**Pressure required for a target band gap in MgZnSeS (P3m1)**

The question was at which pressure the band gap of MgZnSeS (P3m1) reached 2.05 eV, within 0.01 eV. It was answered with revPBE calculations in GPAW 26.7.0. All crystals were taken in structures that had already been relaxed with PBEsol. Runs were available for 0, 1.5, 3 and 6 GPa, and only for these.

A first run was made at 0 GPa. It gave 1.81 eV. Next came 1.5 GPa, which gave 1.88 eV. It was chosen because the first run, made at an extreme setting, had given a value that was too low, leaving settings on one side only. A straight line through the last two runs reached the target at about 5.1 GPa. The nearest available setting was 6 GPa, which gave 2.04 eV. This was within the tolerance, and the search ended after three runs.